# Looking through crystals that contain phosphorus for the right minimum direct gap

We have 14 crystals that contain phosphorus and want one whose minimum direct gap is 1.6 eV, give or take 0.1 eV. The minimum direct gap is calculated with MS2 in GPAW 26.7.0, one candidate at a time.

Here is the mean nearest-neighbour distance of every candidate, as found in earlier calculations.

```
candidate          mean nearest-neighbour distance (Å)
Al2GaSbP2 (P3m1)                                 2.417
AlInAsP (P3m1)                                   2.476
In3As2P (P3m1)                                   2.593
Al3As2P (P3m1)                                   2.414
BaLiP (P-6m2)                                    2.826
KSnP (P6_3mc)                                    2.822
Ga2InAsP2 (P3m1)                                 2.437
Al2AsP (P-4m2)                                   2.402
GaAlP2 (R3m)                                     2.371
Na2InCuP2 (P-4m2)                                2.707
Al2InAsP2 (P3m1)                                 2.430
AlB2AsP2 (P3m1)                                  2.034
Ga3As2P (P3m1)                                   2.419
GaInP2 (R3m)                                     2.421
```

In earlier results for crystals that contain phosphorus, those with a larger mean nearest-neighbour distance have tended to show a smaller minimum direct gap, and we use that to choose the next candidate.

The search opens with Ga2InAsP2. Its minimum direct gap is 0.6 eV. The result is below the target, so the next pick has a smaller mean nearest-neighbour distance. That is AlB2AsP2, with 2.034 Å, and it gives 2.1 eV. The value is too high, so we went for Al2AsP, which has a larger mean nearest-neighbour distance of 2.402 Å. It gives 1.8 eV. The result is above the target, so the next pick has a larger mean nearest-neighbour distance. That is Al2InAsP2, with 2.430 Å, and it gives 1.6 eV. This crystal meets the target of 1.6 eV, which completes the search.